At which share of Si replaced by As does Si5Ge (Imm2) have a distance to the site's neighbours of 2.4622 Å, within 0.0030 Å? To be answered by PET-OMat-S calculations in UPET 0.3.1. Runs are available only at 0, 4, 10 and 20 %.

First run at 4 % gives 2.4481 Å.

Low by more than the tolerance. Second point at 20 %: 2.4612 Å.

That meets the tolerance. No further runs needed.